# Screening crystals of space group Im-3m for a target shear modulus

The task is to find, among 15 crystals of space group Im-3m, one with a shear modulus of 84.60 GPa, within 4.00 GPa. Candidates are calculated one after another with PBE in the unnamed plane-wave code. From earlier calculations we already know the mean nearest-neighbour distance of every candidate, as the following table shows.

| candidate | mean nearest-neighbour distance (Å) |
|---|---|
| La4Mg3Zn | 3.389 |
| InMo7 | 2.768 |
| In7Mo | 3.161 |
| La4MgZn3 | 3.300 |
| W3MoO12 | 1.911 |
| Y3ScAu4 | 3.083 |
| Sc4Al3Cu | 2.914 |
| Al4CoRu3 | 2.575 |
| AlRu4Ge3 | 2.616 |
| Li4MgHg3 | 2.884 |
| Al3FeCo4 | 2.468 |
| Al3Ru4Ge | 2.601 |
| Y3ScCu4 | 2.971 |
| AlGa3Co4 | 2.489 |
| Al3GaCo4 | 2.476 |

For crystals of space group Im-3m, earlier results suggest that the shear modulus is mostly lower where the mean nearest-neighbour distance is larger. We use this as a guide.

First, La4Mg3Zn is calculated, with a result of 21.54 GPa.

Since the result is below the target, the next candidate should have a smaller mean nearest-neighbour distance. We choose InMo7 (2.768 Å), which gives 86.94 GPa.

This matches the target of 84.60 GPa within the tolerance, so this crystal is the one we were looking for, found after two runs.